This section determines, by r2SCAN calculations in VASP 6.6.1, the biaxial strain in the (001) plane that brings the density of TiO2 (Pbca) to 4.093 g/cm³ within 0.006 g/cm³. Calculations are available only at the following settings: -1.5, -0.75, 0, +0.75 and +1.5 %.

The first run, at 0 %, gives 4.104 g/cm³.

The current result is too high, and stretching a crystal usually lowers its density. The search therefore moves to +0.75 %. Result: 4.074 g/cm³. None of the available settings gives a result within the tolerance of the target value. The results for 0 % and +0.75 %, which are neighbours, enclose 4.093 g/cm³. The closer one belongs to 0 % and amounts to 4.104 g/cm³. Linear interpolation places the target at about +0.28 %.